Which biaxial strain in the (0001) plane brings TiWSe2S2 (P-6m2) to the wanted mean nearest-neighbour distance

You wanted to know at which biaxial strain in the (0001) plane TiWSe2S2 (P-6m2) has a mean nearest-neighbour distance of 2.511 Å, to within 0.002 Å. I ran rev-vdW-DF2 in VASP 6.6.1 at several settings to find out. Keep in mind that the calculations can only be done at -2.4, -1.2, 0, +1.2 and +2.4 %.

The first run, at -1.2 %, gave 2.483 Å.

With the current value too low, and given that stretching a crystal usually moves its atoms apart, the sensible next step was +1.2 %. It produced 2.502 Å.

A linear estimate from the last two runs gives about +2.3 %. Running at +2.4 %, the nearest setting available, gave 2.511 Å.

That was close enough, so the search ended after three runs.

In case it helps, the table below has each of these runs, in the order they were made.

| strain (%) | mean nearest-neighbour distance (Å) |
|---|---|
| -1.2 | 2.483 |
| 1.2 | 2.502 |
| 2.4 | 2.511 |